**Protocol: selecting one of the crystals of space group R-3 by its band gap**

Aim: a crystal among 10 crystals of space group R-3 with a band gap of 6.108 eV, within 0.200 eV. Method: LDA in FLEUR, one candidate at a time. The crystal structures were relaxed beforehand with PBEsol.

The mean atomic mass is already known for each candidate:

```
candidate  mean atomic mass (u)
Al2O3                     20.39
MgSiO3                    20.08
Sn                       118.71
Li8PbO6                   23.91
TaNbAg2O6                 58.56
SiSn3O8                   42.68
MgGeO3                    28.99
ZnPtF6                    46.81
MgSnO3                    38.20
PtSnBi2O6                 82.77
```

I guide the choice by a trend seen in earlier results for crystals of space group R-3: those with a higher mean atomic mass mostly have a smaller band gap.

For the first candidate, MgGeO3, the result is 3.882 eV.

The last value is too low. I continue with Al2O3, whose mean atomic mass of 20.39 u is lower, and get 5.819 eV.

Too low. The next candidate has a lower mean atomic mass: MgSiO3 (20.08 u). The result is 6.020 eV.

This is the crystal sought. The search is complete.